Finding the pressure that gives Al2GaInN4 (P4/mmm) a target minimum direct gap

The aim is to find the pressure that brings the minimum direct gap of Al2GaInN4 (P4/mmm) to 2.39 eV, within 0.01 eV. Each run is a PBE+D3 calculation in CP2K. Before these calculations, all structures were relaxed with PBEsol. For reference, the available settings are 0, 2, 4 and 8 GPa, and no others.

The search starts at 0 GPa, with a result of 2.32 eV. Since the first run already used the outermost setting and fell short, only one side of the range is left to try. With 4 GPa, the value comes out at 2.47 eV. The last two points define a straight line that meets the target at about 1.9 GPa. At 2 GPa, the closest available setting, the value is 2.40 eV. The value is now close enough to 2.39 eV, and the search ends after three runs.